**Finding the biaxial strain in the (111) plane that gives MgO (rock salt) the wanted density**

Task: find the biaxial strain in the (111) plane at which the density of MgO (rock salt) reaches 3.44 g/cm³, within 0.01 g/cm³. Each trial is an LAK calculation in VASP 6.6.1. Runs can only be set up at the following settings: 0, +1.5, +3 and +4.5 %.

The search begins at 0 %, which gives 3.61 g/cm³. So far the result is too high, and it is known that stretching a crystal usually lowers its density. The search therefore continues with +3 % and obtains 3.44 g/cm³. That is close enough to 3.44 g/cm³ to lie within the tolerance, so the search stops after two runs.